The task is to find which of 14 crystals that contain strontium has a longitudinal speed of sound of 7.05 km/s, within 0.10 km/s. The longitudinal speed of sound is computed with PBEsol in the unnamed plane-wave code, one candidate at a time. For each candidate we already have the mean nearest-neighbour distance from previous calculations, as listed here:

| candidate | structure | mean nearest-neighbour distance (Å) |
|---|---|---|
| Sr2TiNbO6 | I4/m | 2.1076 |
| BaSrTiNbO6 | F-43m | 2.1536 |
| SrAgO2 | P4/mmm | 2.2304 |
| Ba2SrTi3O9 | P-3m1 | 2.1326 |
| Sr2Ti2P2OF2 | I4/mmm | 2.3262 |
| Sr2CdSe2F2 | P-4m2 | 2.5435 |
| SrAl3Ge3Pb2H3 | R3 | 2.1102 |
| BaSr2CaSb2O | I4mm | 2.7938 |
| SrHfO3 | cubic perovskite | 2.2231 |
| Sr2ZnAsP | Cmc2_1 | 2.6996 |
| BaSrHf2O6 | Amm2 | 2.2269 |
| SrPbO2 | P-3m1 | 2.5477 |
| Ba2Na3SrP3 | Amm2 | 3.0379 |
| Sr2HfTiO6 | P4/mmm | 2.1364 |

For crystals that contain strontium, previous results indicate that the longitudinal speed of sound mostly falls as the mean nearest-neighbour distance rises: a larger mean nearest-neighbour distance tends to mean a lower longitudinal speed of sound. The choice of candidate follows this trend. The first candidate is SrAgO2, and its longitudinal speed of sound comes out at 5.21 km/s. To bring the value up toward the target, we try a smaller mean nearest-neighbour distance. Sr2TiNbO6, at 2.1076 Å, gives 7.02 km/s. This is close enough to the target, and the search among the candidates ends here after two runs.